The biaxial strain in the (001) plane at which Zr2TiNbSi4 (Pmmm) reaches the wanted in-plane stress

In this part we want to find the biaxial strain in the (001) plane at which the in-plane stress of Zr2TiNbSi4 (Pmmm) reaches 3.408 GPa, within 0.400 GPa. To answer this we ran calculations with PBEsol in VASP. Only the settings -2.4, -1.2, +1.2 and +2.4 % were possible for the runs.

At −2.4 %, the result is −3.920 GPa. Since more stretching needs more tensile stress and our value was too low, it made sense to try +1.2 % next. That run gave 1.825 GPa. Following a straight line through the two latest points, the target should be at roughly +2.2 %. At +2.4 %, the closest setting available, we get 3.636 GPa. This meets the target of 3.408 GPa within the tolerance, which ends the search.